### A crystal with a chosen band gap among crystals that contain titanium

Among 13 crystals that contain titanium, we look for a crystal whose band gap equals 0.560 eV within 0.100 eV. Each candidate is calculated in turn with vdW-DF-C09 in SIESTA 5.4.2.

Earlier calculations provide the mean nearest-neighbour distance for every candidate, as the following table shows.

```
candidate,structure,mean nearest-neighbour distance (Å)
TiZnNi2,Heusler,2.510
TiAl4Co2Pt,Amm2,2.518
SrTiO3,cubic perovskite,2.112
HfTiPb2O6,P4mm,2.095
MgTiS3,P4mm,2.335
TiSnPb2O6,P4mm,2.092
TiN,NiAs type,2.114
Sc3TiAl2O9,P4/mmm,1.960
Ti3NiSi8,Pm-3m,2.355
Ti3NbN4,Pm-3m,2.135
TiO2,I4_1/amd,1.934
CaTiSnPbO6,F-43m,2.127
TiGe4SnO12,C2,1.797
```

In earlier results for crystals that contain titanium, the band gap is mostly smaller where the mean nearest-neighbour distance is larger. This guides which candidate we examine next.

Starting with Ti3NiSi8, we find a band gap of 0.000 eV. Being below the target, this points to a crystal with a smaller mean nearest-neighbour distance, and MgTiS3, at 2.335 Å, yields 0.536 eV. The result identifies this crystal as the one sought.